To find the biaxial strain in the (0001) plane that gives MnGa3Co3Pb (R3) a maximum atomic spin moment of 3.035 μB (within 0.004 μB), we ran a series of PW91 calculations in VASP. Structural relaxation was done separately, with PBEsol, ahead of the calculations reported here. Only the settings -2, -1, 0, +1 and +2 % can be used here, so any value in between has to be judged from these runs.

The first run, at 0 %, gives 3.053 μB.

Too high. One run is not enough to know which way to go, so the next run is at -1 %. It gives 3.035 μB.

That result is close enough to the target, and the search ends.